Question: at which pressure does the mean nearest-neighbour distance of CdTe (zinc blende) come to 2.7779 Å, within 0.0040 Å? I answer it with PET-MAD-S 1.6+D3(BJ) calculations in UPET. My choice is limited to 0, 1, 2 and 4 GPa.

I start at 0 GPa. It gives 2.8196 Å.

Current result: too high. Because pressure usually brings the atoms closer together, the next setting is 2 GPa. It gives 2.7778 Å. This is close enough to 2.7779 Å. The search ends after two runs.